# The strain along [010] under uniaxial stress at which LaCuS2 (P2_1/c) reaches a target band gap

Calculations with PBEsol in VASP locate the strain along [010] under uniaxial stress at which the band gap of LaCuS2 (P2_1/c) comes to 1.123 eV, accepting a deviation of 0.007 eV. We compute this quantity only at -2, -1, 0, +1 and +2 %.

At -2 %, the calculation yields 1.274 eV. The search starts at one end of the range, where the value turns out too high. The remaining settings all lie on one side, and the run with -1 % returns 1.240 eV. A linear estimate from the last two runs puts the target near +2.4 %, so we run at +2 %, the closest available setting, and obtain 1.125 eV. This run satisfies the tolerance and completes the search.